Among 11 crystals of space group I-4m2 that contain oxygen, one with a volume per atom of 9.967 Å³, within 0.200 Å³, is sought. The volume per atom is calculated for one candidate at a time at the MACE-MPA-0 level with MACE. The candidates are listed below together with their known mean atomic masses.

| candidate | mean atomic mass (u) |
|---|---|
| ZrSeO | 62 |
| ZrGeO4 | 38 |
| ZrHf2SiO8 | 50 |
| TiGeO4 | 31 |
| ErVO4 | 47 |
| LuTaO4 | 70 |
| NbSi2BiO8 | 41 |
| SnSiO4 | 35 |
| Sc3Si2N3O4 | 25 |
| ZrHfGe2O8 | 45 |
| NbAlSi2O8 | 25 |

For crystals of space group I-4m2 that contain oxygen, it is known from earlier results that the volume per atom is mostly larger where the mean atomic mass is higher. This relation is applied when candidates are chosen.

Calculation of the first candidate, LuTaO4, gives 14.453 Å³.

As the result is too high, ZrHf2SiO8 is calculated next, its mean atomic mass of 50 u being lower. It yields 12.320 Å³.

Since this result is too high, a crystal with a lower mean atomic mass is selected next: ZrGeO4, with 38 u, which gives 12.968 Å³.

This result for ZrGeO4 runs counter to the rule of thumb, so the mean atomic mass cannot be the sole determining factor. The search continues with the remaining candidates. As the result is too high, Sc3Si2N3O4 is calculated next, its mean atomic mass of 25 u being lower. It yields 9.779 Å³.

This result is within the tolerance, so this crystal was identified as the one sought.